The task is to find, among 13 crystals of three elements, one whose bulk modulus is 91.0 GPa, within 6.0 GPa. I calculate candidates one by one with PBEsol in VASP. From earlier calculations, the candidates have the following values of volume per atom.

```
candidate                  volume per atom (Å³)
Al5NiAg2 (Pmm2)                          15.216
Cd2GeO4 (I-42d)                          14.382
MgSnSe2 (P-6m2)                          28.789
CaFeH3 (cubic perovskite)                 8.327
LiTaTe2 (P6_3/mmc)                       21.980
MgPb3S4 (Pm-3m)                          24.107
PdSeS (Pca2_1)                           19.801
Cu2CN2 (I4/mmm)                          11.894
MgAlAg2 (Heusler)                        16.562
Rb4HfSe4 (P-43m)                         36.676
YGaN2 (R-3m)                             11.804
Mg4CdO5 (Immm)                           10.196
TiMoP2 (Imm2)                            14.361
```

The choice follows a trend from earlier results for crystals of three elements: a larger volume per atom mostly comes with a lower bulk modulus. For YGaN2, the first candidate, the bulk modulus comes out at 186.2 GPa. That is too high, so I take a crystal with a larger volume per atom next: MgPb3S4, whose volume per atom is 24.107 Å³. It gives 62.0 GPa. From the last two results, a straight line gives about 21.234 Å³ for the volume per atom. I take LiTaTe2 (21.980 Å³), the nearest candidate left, and get 57.0 GPa. Against the rule of thumb, LiTaTe2 takes me further from the target. Clearly more than the volume per atom matters. Since the result lies below the target, I pick MgAlAg2, whose volume per atom is smaller at 16.562 Å³. It gives 93.7 GPa. It falls within the tolerance, so this crystal is the one, found after four runs.